# A screen of films that contain barium by surface energy

Which of 12 films that contain barium has a surface energy of 0.70 J/m², within 0.02 J/m²? The surface energy is calculated for one candidate at a time. The calculations use SevenNet-l3i5 in SevenNet. Earlier calculations give the mean nearest-neighbour distance of each candidate. The table lists them.

| candidate | crystal structure | film | mean nearest-neighbour distance (Å) |
|---|---|---|---|
| Ba2YTaO6(110) | Fm-3m | 11.9 Å | 2.171 |
| K2Ba3Sr3(11-20) | R3m | 10.6 Å | 4.070 |
| BaAgP(11-20) | P6_3/mmc | 11.1 Å | 2.778 |
| BaCa2F6(10-10) | P-3m1 | 10.5 Å | 2.315 |
| BaNi2As2(001) | C2/m | 7.9 Å | 2.482 |
| BaTa2O6(100) | Pbam | 6.1 Å | 2.002 |
| BaMgC2O6(11-20) | R-3m | 5.0 Å | 1.504 |
| BaCa2As2(100) | Cmc2_1 | 9.3 Å | 2.921 |
| BaPtSi3(100) | I4mm | 6.6 Å | 2.638 |
| BaNi2AsP(100) | I4mm | 7.9 Å | 2.405 |
| Ba2SnPbO6(100) | I4/m | 11.8 Å | 2.204 |
| BaHgO2(11-20) | R-3m | 8.4 Å | 2.146 |

The choice is guided by earlier results. In films that contain barium, the mean nearest-neighbour distance and the surface energy mostly move in opposite directions. A larger mean nearest-neighbour distance points to a lower surface energy.

1. BaPtSi3(100) is calculated first. The result is 0.64 J/m².
2. The value falls short. So the search moves to a smaller mean nearest-neighbour distance. Next is BaNi2As2(001), with 2.482 Å. It yields 0.65 J/m².
3. Draw a straight line through the last two results. It reaches the target near a mean nearest-neighbour distance of 1.702 Å. The closest remaining candidate is BaMgC2O6(11-20), with 1.504 Å. Its result is 0.70 J/m².

This crystal meets the target of 0.70 J/m². The search is complete.